## Which of the crystals of space group Pmmm that contain silicon has the wanted density of states near the Fermi level?

We search 10 crystals of space group Pmmm that contain silicon for a density of states near the Fermi level of 0.466 states/eV per atom, within 0.005 states/eV per atom, using PBE calculations in CP2K, one candidate after another. Structures were not relaxed with the method used here but earlier, with PBEsol.

Known in advance is the mean atomic mass of each candidate, as listed here:

```
candidate   mean atomic mass (u)
HfTi3Si4                   54.30
ZrTi2VSi4                  43.78
Ti3VSi4                    38.36
HfTiTa2Si4                 87.57
HfNb3Si4                   71.19
Hf2SiGe                   114.42
Zr2HfTaSi4                 81.78
HfTiV2Si4                  55.07
TaNbMo2Si4                 72.26
ZrNbMo2Si4                 61.05
```

In earlier results for crystals of space group Pmmm that contain silicon, crystals with a higher mean atomic mass mostly show a lower density of states near the Fermi level. That is the rule used here to select candidates.

1. First, TaNbMo2Si4 is calculated, giving 0.589 states/eV per atom.
2. Too high. A higher mean atomic mass is needed, so Hf2SiGe (114.42 u) is next, giving 0.442 states/eV per atom.
3. Too low. A lower mean atomic mass is needed, so HfTiTa2Si4 (87.57 u) is next, giving 0.464 states/eV per atom.

That is within the tolerance, so this crystal is the answer, found after three runs.